The aim was to find the strain along [11-20] under uniaxial stress for which the transverse strain of BP (wurtzite) equals −0.13 % within 0.03 %. All runs used PBE in VASP. Calculations are available only at the following settings: -3, -1.5, +1.5 and +3 %.

The first run, at +3 %, gives −0.27 %.

Because a crystal that is stretched in one direction usually shrinks across it, a value that is too low indicates on which side the target lies. The next run was therefore made at +1.5 % and yielded −0.14 %. The result is within the tolerance, so no further runs were required.